**Which of the crystals that contain yttrium has the required minimum direct gap**

Using VASP at the MS2 level, we looked for a crystal among 15 crystals that contain yttrium whose minimum direct gap is 3.8 eV, within 0.2 eV, one calculation at a time.

The formation energy of each candidate is already known from earlier calculations:

| candidate | formation energy (eV/atom) |
|---|---|
| Y2AlInN4 (I-4m2) | -1.047 |
| YSc3AlN5 (Cm) | -1.752 |
| YN (rock salt) | -1.861 |
| YGaN2 (R3m) | -0.848 |
| YAlO3 (cubic perovskite) | -3.461 |
| YAlInN3 (C2/m) | -0.797 |
| LaYO3 (R-3c) | -3.627 |
| LuYO3 (P3m1) | -3.769 |
| YScAlN3 (C2/m) | -1.524 |
| Cs2Y2S3O (Pm) | -2.165 |
| YAlO3 (P3m1) | -3.195 |
| Y2GaInN4 (I-4m2) | -0.834 |
| K2Y2S3O (Pm) | -2.220 |
| YScO3 (P3m1) | -3.663 |
| Rb2Y2S3O (Pm) | -2.187 |

Earlier results for crystals that contain yttrium suggest that the minimum direct gap is mostly smaller where the formation energy is higher, and the search uses this as a guide.

1. Starting with YGaN2, we obtain 1.3 eV.
2. The value is too low, so the next candidate, YAlO3 (P3m1), has a lower formation energy (-3.195 eV/atom). It yields 3.4 eV.
3. The last two results, taken on a straight line, point to a formation energy near -3.642 eV/atom. Next is LaYO3, closest at -3.627 eV/atom. It gives 4.7 eV.
4. A linear estimate from the last two points suggests a formation energy near -3.328 eV/atom. The closest remaining candidate is YAlO3 (cubic perovskite), at -3.461 eV/atom, giving 3.8 eV.

This is the crystal sought, so the search ends here.